Which of 12 cadmium-doped crystals has a change in volume per atom of 1.768 %, within 0.100 %, is settled here by calculating the candidates one after another with MACE-MPA-0 in MACE. Earlier calculations give the distance to the site's neighbours of each candidate, as listed below.

```
candidate,crystal structure,defect,mean distance to neighbours (Å)
GeTe,R3m,"Cd-doped, cell of 32 atoms",3.10
ZnAg2SiS4,Pc,"Cd-doped, cell of 32 atoms",2.55
ZnSiAs2,I-42d,"Cd-doped, cell of 32 atoms",2.63
Al2Ga3InSb6,P31m,"Cd-doped, cell of 36 atoms",2.84
Ga2InAu2,P6_3/mmc,"Cd-doped, cell of 30 atoms",2.93
SiC,P6_3mc,"Cd-doped, cell of 32 atoms",2.14
InBr,Cmcm,"Cd-doped, cell of 24 atoms",3.26
Rh,fcc,"Cd-doped, cell of 27 atoms",2.76
GaSb,zinc blende,"Cd-doped, cell of 54 atoms",2.81
GaInP2,P-4m2,"Cd-doped, cell of 32 atoms",2.58
AlInP2,P-4m2,"Cd-doped, cell of 32 atoms",2.58
LiFeAs,P4/nmm,"Cd-doped, cell of 24 atoms",2.85
```

The choice of the next candidate draws on earlier results for cadmium-doped crystals: there, a larger distance to the site's neighbours mostly accompanies a smaller change in volume per atom. First, Cd-doped Rh is calculated, giving a change in volume per atom of 0.916 %. Next comes Cd-doped ZnAg2SiS4, chosen for its smaller distance to the site's neighbours of 2.55 Å because the last result was too low, and it yields 1.730 %. The tolerance is satisfied, which identifies this crystal as the one the search was looking for.